## Target surface energy in films that contain gold

Goal: find, among 11 films that contain gold, a crystal whose surface energy is within 0.030 J/m² of 1.017 J/m². The surface energy of each candidate is calculated separately with EAM in LAMMPS 22 Jul 2025. The candidates and their mean nearest-neighbour distances, as obtained in earlier calculations, are as follows.

```
candidate      crystal structure    film  mean nearest-neighbour distance (Å)
AuPd2(001)                  Cmcm   5.9 Å                                 2.72
Ag3Au2(10-11)               R-3m   9.9 Å                                 2.77
AgAu2Pt3(010)               Amm2   5.5 Å                                 2.62
AgAuPt2(010)                C2/m   7.0 Å                                 2.66
Co3Au(111)            Cu3Au type   8.4 Å                                 2.55
CuAu2(001)                  C2/c  11.4 Å                                 2.65
Ag3Au(11-20)                R-3m   4.4 Å                                 2.74
Ni2Au(100)                  C2/m   6.5 Å                                 2.53
Au3Pd(111)            Cu3Au type   7.1 Å                                 2.78
AgAu5(100)                  C2/m  14.3 Å                                 2.82
NiAu(110)                 P4/mmm   8.3 Å                                 2.61
```

Within films that contain gold, earlier results link a larger mean nearest-neighbour distance to a lower surface energy in most cases. Candidates are chosen with this in mind.

We start with Ni2Au(100): 1.135 J/m². That is too high, so a crystal with a larger mean nearest-neighbour distance comes next: Co3Au(111), with a mean nearest-neighbour distance of 2.55 Å. It gives 1.590 J/m². For Co3Au(111), the rule of thumb fails: the result moved away from the target. The mean nearest-neighbour distance alone does not settle the matter, so the search goes on. To bring the value down, Ag3Au2(10-11) is chosen for its larger mean nearest-neighbour distance of 2.77 Å. It yields 1.092 J/m². Above target, so the search moves to Au3Pd(111), with a larger mean nearest-neighbour distance (2.78 Å), and obtains 1.050 J/m². Since the value is above the target, the next candidate has a larger mean nearest-neighbour distance: AgAu5(100) at 2.82 Å, giving 1.002 J/m². With this result the crystal in question is found, after five runs.